Thickness of a film with (100) faces needed for a chosen work function in Ni2SiGe (Pmn2_1)

The aim here is to find the thickness of a film with (100) faces at which Ni2SiGe (Pmn2_1) has a work function of 4.792 eV, give or take 0.008 eV. Each run uses PBEsol in VASP. Runs can be done only at 5, 6.7, 8.4 and 10.1 Å, and at no other settings.

The first run, at 6.7 Å, gives 4.731 eV. The value is too low so far. One run is not enough to tell which direction helps, so we try 5 Å next, which gives 4.626 eV.

The result moved the wrong way, so 8.4 Å, on the other side, comes next. It gives 4.770 eV. The result moved toward the target without reaching it, so 10.1 Å comes next. It gives 4.791 eV. This result is within tolerance, and the search is done.